### Tuning the volume per atom of W2MoO9 (Cmmm) by biaxial strain in the (001) plane

At which biaxial strain in the (001) plane does the volume per atom of W2MoO9 (Cmmm) reach 15.903 Å³, within 0.040 Å³? Calculations with PBE in VASP answer this. Runs are possible only at -1, 0, +1 and +2 %.

We start at 0 %. The result is 15.343 Å³. The current value is too low. The next setting follows from physics, because stretching a crystal usually gives it more volume. We choose +1 %. It yields 15.633 Å³. A linear estimate from the last two runs points to about +1.9 %. We run at +2 %, the closest setting available. The result is 15.926 Å³. With 15.926 Å³ at +2 %, the target is met after three runs.